Here we have 11 films with (0001) faces. We want one whose ionisation energy is 4.2 eV, give or take 0.1 eV. The runs use PBEsol in GPAW, one candidate at a time. Before these calculations, all structures had been relaxed with PBE. The band gap of every candidate is known from earlier calculations. Here they are.

| candidate | crystal structure | film | band gap (eV) |
|---|---|---|---|
| MgSiO3(0001) | R-3 | 18.3 Å | 4.22 |
| Si(0001) | P6_3/mmc | 9.5 Å, H-capped | 0.90 |
| SrZnCdP2(0001) | – | 15 Å, Zn at the surface | 0.41 |
| GaInO3(0001) | R-3 | 19.1 Å | 1.50 |
| Ge4H(0001) | – | 13 Å, H-capped, H at the surface | 0.15 |
| SrCd2P2(0001) | – | 15 Å, Cd at the surface | 0.62 |
| In2Se3(0001) | R-3c | 12.6 Å | 0.24 |
| Si2SeO3(0001) | – | 7 Å, Se at the surface | 2.30 |
| Al2O3(0001) | R-3c | 8.7 Å | 4.75 |
| MgGeO3(0001) | R-3 | 9.3 Å | 3.66 |
| In2S3(0001) | R-3c | 8.9 Å | 1.70 |

For films with (0001) faces, earlier results link band gap and ionisation energy. Where the band gap is larger, the ionisation energy is mostly higher too. This helps us pick candidates.

First we calculate SrZnCdP2(0001). Its ionisation energy is 5.0 eV. The value is above the target. Next comes Ge4H(0001), whose band gap is smaller at 0.15 eV. The result is 4.2 eV. The result is close enough to 4.2 eV, and the search stops here.